The share of As replaced by Si is varied until the lattice parameter a of NbAs2 (C2/m) lies within 0.0010 Å of 9.4404 Å. The lattice parameter a is obtained with PBE in CP2K. Only the settings 0, 4.17, 8.33 and 12.5 % are available for calculation.

Run 1 is at 12.5 % and gives 9.4311 Å. At the starting setting, which lies at one end of the range, the value came out too low. All remaining candidates lie on one side of this setting. Of these, 8.33 % was run next. Its result is 9.4404 Å. This result matches the target of 9.4404 Å within the tolerance. The search ends here, after two runs.